Search over thickness of a film with (11-20) faces for a target mean nearest-neighbour distance of GaInN2 (P3m1)

The mean nearest-neighbour distance of GaInN2 (P3m1) was to be brought to 1.938 Å, within 0.001 Å, by choice of the thickness of a film with (11-20) faces. The runs used PET-OMAD-S+D3(BJ) in UPET. Only the settings 5.1, 6.8, 8.5 and 10.2 Å were available for the runs.

The run at 8.5 Å came first and gave 1.953 Å. Too high so far. One run alone could not show the direction, and a second was made at 5.1 Å, with 1.936 Å.

The runs at 5.1 Å and 8.5 Å lay on either side of the target, so 6.8 Å came next, with 1.938 Å. That met the target of 1.938 Å within the tolerance, so the search stopped.